# Screening crystals that contain tin by transverse speed of sound

Here we go through 11 crystals that contain tin, calculating the transverse speed of sound of one at a time with LDA in SIESTA 5.4.2, until one reaches 3.0 km/s within 0.1 km/s.

The mean atomic mass is already known for every candidate and is listed below.

\begin{tabular}{lr}
\hline
candidate & mean atomic mass (u) \\
\hline
SnBi (rock salt) & 163.8 \\
SiGeSn2O8 (I-4m2) & 38.8 \\
SnTe (rock salt) & 123.2 \\
Sn2TeSe (R-3m) & 111.0 \\
Sr2ZrSnO6 (C2/m) & 48.1 \\
Si5Sn3 (P-43m) & 62.1 \\
CoSn (P6/mmm) & 88.8 \\
SnPb2TeSe2 (I4/mmm) & 136.4 \\
Ca3SnTe4 (Pm-3m) & 93.7 \\
HgSnS2 (R-3m) & 95.9 \\
BaSnSO6 (F-43m) & 42.7 \\
\hline
\end{tabular}

Among crystals that contain tin, a higher mean atomic mass has in earlier results mostly gone with a lower transverse speed of sound, and we use this to pick the next candidate. First we calculate Sn2TeSe and obtain 2.3 km/s. The result is below the target. Next is CoSn, with a lower mean atomic mass of 88.8 u, which gives 3.0 km/s. This crystal is the one we were looking for.